**Searching among crystals of space group Cmmm for a particular formation energy**

Using MACE-MPA-0 in MACE, I searched 16 crystals of space group Cmmm for a formation energy of -3.05 eV/atom, within 0.10 eV/atom, one calculation at a time. I started from earlier calculations, which provide the mean nearest-neighbour distance of every candidate, as listed below.

| candidate | mean nearest-neighbour distance (Å) |
|---|---|
| BaSr2Ti3O9 | 2.1395 |
| NbW3 | 2.7509 |
| LuNbO4 | 2.0398 |
| GdNbO4 | 2.0557 |
| LaCo3Ni2 | 2.4898 |
| ZrHfCo4Ge4 | 2.4322 |
| SiGeS2O2 | 2.0398 |
| TaZn2 | 2.7565 |
| Ta5CrC6 | 2.1801 |
| In3Ni2Cu | 2.6450 |
| CaZn4Cu | 2.6650 |
| CdPt3O6 | 2.0523 |
| TaAlCo | 2.6608 |
| HfRu2Pb3O9 | 2.1580 |
| AgRu | 2.7042 |
| Cu5Pt | 2.5837 |

In earlier results for crystals of space group Cmmm, a larger mean nearest-neighbour distance is mostly paired with a higher formation energy. I used that pattern to decide which candidate to try. I started with AgRu, which gives 0.61 eV/atom. That is too high, so next comes a crystal with a smaller mean nearest-neighbour distance: LuNbO4, with 2.0398 Å. It gives -3.21 eV/atom. Fitting a straight line to the last two results suggests a mean nearest-neighbour distance of about 2.0676 Å. The nearest remaining candidate, GdNbO4 with 2.0557 Å, gives -3.09 eV/atom. With this, the search is over: this crystal is the one I was after.